We look for a formation energy of −0.76 eV/atom, within 0.10 eV/atom, among 11 crystals of space group Pmmm. Each candidate gets its own SevenNet-0 calculation in SevenNet. We start from earlier calculations of the mean nearest-neighbour distance. The table gives it for every candidate.

```json
[
  {"candidate": "Hf2SiSnO8", "mean nearest-neighbour distance (Å)": 1.97},
  {"candidate": "Ag3Hg3P2", "mean nearest-neighbour distance (Å)": 2.57},
  {"candidate": "TaRuO4", "mean nearest-neighbour distance (Å)": 2.00},
  {"candidate": "HfTa3O8", "mean nearest-neighbour distance (Å)": 2.04},
  {"candidate": "NaZnHCl2", "mean nearest-neighbour distance (Å)": 2.34},
  {"candidate": "ScGa2InN4", "mean nearest-neighbour distance (Å)": 2.22},
  {"candidate": "NaZnHI2", "mean nearest-neighbour distance (Å)": 2.59},
  {"candidate": "NaZnHF2", "mean nearest-neighbour distance (Å)": 2.05},
  {"candidate": "ZrTi3O8", "mean nearest-neighbour distance (Å)": 1.98},
  {"candidate": "NaZnHBr2", "mean nearest-neighbour distance (Å)": 2.44},
  {"candidate": "Ti2Pb2P3F3", "mean nearest-neighbour distance (Å)": 2.34}
]
```

Earlier work on crystals of space group Pmmm links mean nearest-neighbour distance to formation energy. A larger mean nearest-neighbour distance mostly comes with a higher formation energy. The choice of candidates follows this. First comes NaZnHI2. The calculated formation energy is −0.54 eV/atom. This is too high. The next candidate should have a smaller mean nearest-neighbour distance. Ag3Hg3P2, at 2.57 Å, gives 0.24 eV/atom. Ag3Hg3P2 does not follow the rule of thumb. Its result lies further from the target. The mean nearest-neighbour distance is clearly not the only factor, and the search goes on. Since the result is too high, the next choice is NaZnHCl2, with a smaller mean nearest-neighbour distance of 2.34 Å. The calculation gives −0.96 eV/atom. This is too low. The next candidate should have a larger mean nearest-neighbour distance. NaZnHBr2, at 2.44 Å, gives −0.79 eV/atom. This crystal meets the target. No further candidates are needed.